At which biaxial strain in the (001) plane does the density of Sc3Al2InN6 (P4mm) come to 4.817 g/cm³ within 0.007 g/cm³? This was determined from a series of PBE calculations performed with the unnamed plane-wave code. Runs are available at -0.8, 0, +0.8 and +1.6 % and at no other settings.

A calculation at 0 % gives a value of 4.916 g/cm³. Because stretching a crystal usually lowers its density, a result that is too high points towards +1.6 %. The calculation at that setting gives 4.821 g/cm³. As this falls within the tolerance, the search stops, having taken two runs in total.